The question addressed here is which of 13 crystals that contain titanium reaches a density of states near the Fermi level of 0.96 states/eV per atom, allowing a deviation of 0.03 states/eV per atom. Candidates were calculated singly with optB88-vdW in CP2K. The crystal structures used here had previously been relaxed with PBEsol.

The known mean atomic masses of the candidates are as follows.

| candidate | structure | mean atomic mass (u) |
|---|---|---|
| TiTaC | P3m1 | 80.3 |
| TiMoC | R3m | 51.9 |
| HfTi2N3 | P-3m1 | 52.7 |
| TiRh | P4/nmm | 75.4 |
| TiTaAl6 | C2/m | 48.8 |
| TiPd2Ir | Heusler | 113.2 |
| TiTaSi4 | F222 | 56.9 |
| HfTi2N3 | I4/mmm | 52.7 |
| Ti2W | I4/mmm | 93.2 |
| TiNbMo2 | Heusler | 83.2 |
| HfTi2CN2 | Imm2 | 52.4 |
| TiAl4Mo | Amm2 | 42.0 |
| TiCo | P4/nmm | 53.4 |

Within crystals that contain titanium, the mean atomic mass and the density of states near the Fermi level have mostly risen together in earlier results, those with a higher mean atomic mass having a higher density of states near the Fermi level. The next candidate is chosen accordingly. The value obtained for HfTi2CN2, the starting candidate, is 0.37 states/eV per atom. The value lies below the target. TiTaC, whose mean atomic mass is higher at 80.3 u, is therefore calculated next and gives 0.96 states/eV per atom. This crystal meets the target within the tolerance and is the one sought.